Picking one of the point defects in crystals that contain barium by its substitution energy

The target is a substitution energy of 3.78 eV, with a tolerance of 0.10 eV. There are 13 point defects in crystals that contain barium to choose from. We calculate them one at a time, with PET-OMat-S in UPET 0.3.1. Before we start, let us look at what is known. Earlier calculations provide the change in volume per atom of each candidate. The table lists them.

| candidate | crystal structure | defect | change in volume (%) |
|---|---|---|---|
| BaMg2Al2 | Cm | Hg-doped, cell of 30 atoms | 0.47 |
| Ba4Bi3 | I-43d | Pb-doped, cell of 28 atoms | 0.29 |
| BaPd2As2 | I4/mmm | Y-doped, cell of 25 atoms | -2.06 |
| BaSb2O6 | P-31m | Y-doped, cell of 54 atoms | -3.38 |
| BaTiO3 | P4mm | Rb-doped, cell of 40 atoms | 1.90 |
| BaPtSb | P-6m2 | Pb-doped, cell of 24 atoms | 0.85 |
| BaSrAlGa3 | P3m1 | La-doped, cell of 24 atoms | -1.28 |
| BaH2 | Pnma | Ca-doped, cell of 24 atoms | -4.60 |
| Ba2MgAs2 | Cmc2_1 | Cs-doped, cell of 30 atoms | 0.89 |
| BaPd2P2 | Fmmm | As-doped, cell of 30 atoms | 0.52 |
| Ba2NaCu2AgO4 | P-1 | Pd-doped, cell of 30 atoms | 0.18 |
| BaPtSi3 | I4mm | Pd-doped, cell of 25 atoms | 0.22 |
| Ba2CaIrO6 | Fm-3m | Pd-doped, cell of 40 atoms | -0.01 |

The change in volume per atom is a good guide here. For point defects in crystals that contain barium, earlier results show that a larger change in volume per atom mostly means a higher substitution energy. We choose candidates with this in mind.

We start with La-doped BaSrAlGa3. The calculation gives -0.42 eV. The target is higher than this. We move to a crystal with a larger change in volume per atom. That is Rb-doped BaTiO3, at 1.90 %. The result is 3.78 eV. Here we have found the crystal we were looking for. No more candidates need checking.